## Strain normal to the plane of NbWS4 (P-6m2) as a function of biaxial strain in the (0001) plane

To locate the biaxial strain in the (0001) plane that brings the strain normal to the plane of NbWS4 (P-6m2) to -0.379 % (tolerance 0.040 %), we carried out a series of vdW-DF-C09 calculations with SIESTA. Calculations are available only at the following settings: -1.6, -0.8, +0.8 and +1.6 %.

The first setting, -1.6 %, gives a value of 0.453 %.

It is known that a crystal that is stretched in a plane usually gets thinner across it. As the value so far was too high, the search moved to -0.8 %, where the result was 0.210 %.

Drawing a straight line through the two most recent runs gives an estimate of about +1.14 %. The nearest setting available is +0.8 %, which yields -0.220 %.

From a linear estimate based on the last two runs, the target should be reached near +1.39 %. The run at +1.6 %, the nearest available setting, gives -0.404 %.

This lies within the tolerance of the target value, and the search therefore stops here.